Screening films with (001) faces for a chosen electron affinity

Here is a search problem. Which of these 12 films with (001) faces has an electron affinity of 2.479 eV to within 0.200 eV? We answer it with CP2K 2026.2 at the PBE+D3 level, one candidate after another. Earlier calculations give the band gap for each candidate, as listed here.

```
candidate,crystal structure,film,band gap (eV)
KI(001),–,"10 Å, K at the surface",4.1
Cs2KI3(001),–,"10 Å, Cs at the surface",3.5
SnO2(001),rutile,4.8 Å,0.3
MgZnO2(001),–,"8 Å, Zn at the surface",1.3
Rb2KI3(001),–,"10 Å, Rb at the surface",4.0
MgO(001),–,"8 Å, Mg at the surface",3.9
GeO2(001),P4_12_12,5.4 Å,2.1
TeO2(001),P4_32_12,5.6 Å,0.8
CaSe(001),rock salt,5.9 Å,2.6
MgCdO2(001),–,"8 Å, Cd at the surface",0.3
SrCO3(001),Pnma,12.7 Å,3.8
AlNO4(001),P2_1,7.9 Å,1.6
```

Earlier results for films with (001) faces show that those with a larger band gap mostly have a smaller electron affinity. We use this to guide the choice.

First up is TeO2(001), with a result of 5.481 eV. Since the result exceeds the target, the next candidate has a larger band gap. This is CaSe(001) (2.6 eV), which gives 2.418 eV. So this crystal is the one we were looking for.